### Finding the share of C replaced by Ge that gives C (diamond) a chosen volume per atom

Which share of C replaced by Ge yields a volume per atom of 15.887 Å³ (within 0.900 Å³) for C (diamond)? We answer with GFN1-xTB calculations in tblite. Only 0, 25, 62.5 and 100 % are available as settings for the runs.

A first run at 25 % returns 8.622 Å³.

This falls short of the target, and one point cannot tell the direction. A second run at 0 % gives 5.566 Å³.

A linear estimate puts the target at about 84 %. The closest available setting is 100 %, which yields 24.379 Å³.

The last two runs, joined by a straight line, reach the target near 55 %. The run at 62.5 %, the nearest setting, returns 15.310 Å³.

With this run the target 15.887 Å³ is met within the tolerance. The search is complete after four runs.